The aim was to find which of 8 crystals of space group P-6m2 had a Fermi velocity of 4.56 ×10⁵ m/s, within 0.10 ×10⁵ m/s. The Fermi velocity was calculated for one candidate at a time with MS2 in VASP. Before these calculations, all structures were relaxed with PBEsol. The following table lists the mean atomic mass of each candidate, which was known before any calculation.

| candidate | mean atomic mass (u) |
|---|---|
| ZrWN2 | 75.77 |
| CuAu2Sn | 144.05 |
| TaNbN2 | 75.47 |
| ZrNbN2 | 53.04 |
| ZrMoN2 | 53.80 |
| ZrCrN2 | 42.81 |
| HfMoN2 | 75.61 |
| AgAu2Sn | 155.13 |

For crystals of space group P-6m2, earlier results indicated that the Fermi velocity is mostly higher where the mean atomic mass is higher. This was used to pick candidates. The first candidate was HfMoN2, with a Fermi velocity of 4.75 ×10⁵ m/s. To bring the value down, a lower mean atomic mass was needed. TaNbN2, with a mean atomic mass of 75.47 u, came next and gave 4.57 ×10⁵ m/s. With this, the crystal matching 4.56 ×10⁵ m/s had been found, after two runs.